### A screen of films that contain nitrogen for a chosen electron affinity

Among 14 films that contain nitrogen, we looked for one with an electron affinity of 4.6 eV, within 0.1 eV. The electron affinity was calculated with PBE in GPAW 26.7.0, candidate by candidate. Before these calculations, the structures were relaxed with PBEsol. Each candidate had a band gap from previous calculations. These values are listed below.

\begin{tabular}{lrrr}
\hline
candidate & crystal structure & film & band gap (eV) \\
\hline
MgTiIn2N4(11-20) & P-6m2 & 8.8 Å & 0.4 \\
Li4PC2N3(110) & Amm2 & 8.0 Å & 3.0 \\
Ta2NbN5(001) & – & 10 Å, Nb at the surface & 1.2 \\
Si15Sb2N18(0001) & – & 7 Å, Sb at the surface & 1.5 \\
ZnSiN2(11-20) & P3m1 & 9.1 Å & 1.1 \\
AlGaInN3(001) & P2\_1 & 9.8 Å & 1.7 \\
GaInAsN(11-20) & P3m1 & 7.5 Å & 0.6 \\
B2PN(11-20) & R3m & 7.2 Å & 0.2 \\
Sc2Al4Ga3N9(010) & – & 14 Å, Sc at the surface & 1.4 \\
Ca2IN(11-20) & R-3m & 3.8 Å & 1.4 \\
Sc2Al3B5N10(11-20) & – & 7 Å, Sc at the surface & 1.9 \\
Y2ScGaN4(11-20) & – & 8 Å, Ga at the surface & 1.4 \\
AlN(001) & rock salt & 22.2 Å & 3.3 \\
BN(10-10) & wurtzite & 13.2 Å & 3.8 \\
\hline
\end{tabular}

Earlier results for films that contain nitrogen showed a pattern. Those with a larger band gap mostly had a smaller electron affinity. This guided the choice.

1. A first calculation on Ca2IN(11-20) gave an electron affinity of 1.9 eV.
2. That was too low. So a crystal with a smaller band gap came next: B2PN(11-20), with 0.2 eV. It gave 4.6 eV.

That was within the tolerance, so this crystal was the one sought. No more crystals were tried.